Using VASP 6.6.1 with PBEsol, we search for the share of Si replaced by Ge at which the lattice parameter c of ZrHfSi2O8 (I-4m2) equals 6.010 Å to within 0.010 Å. We are restricted here to a fixed set of settings, namely 0, 25, 50, 75 and 100 %.

The first run, at 0 %, gives 5.973 Å. Since the first run sat at an extreme setting and gave too low a value, only one direction is left to search. The next run used 50 %. It gave 6.110 Å. A straight line through the last two runs reaches the target at about 14 %. The nearest setting available is 25 %, which gives 6.043 Å. The search ends without a matching setting. The settings 0 % and 25 % are neighbours, and the target of 6.010 Å lies between their results, but neither result falls within the tolerance. The closer of the two is 25 %, with 6.043 Å. A straight line between the two results would reach the target at about 13 %.

The following table gathers every run discussed so far, listed in the order in which they were performed.

```
share replaced (%)  c (Å)
0                   5.973
50                  6.110
25                  6.043
```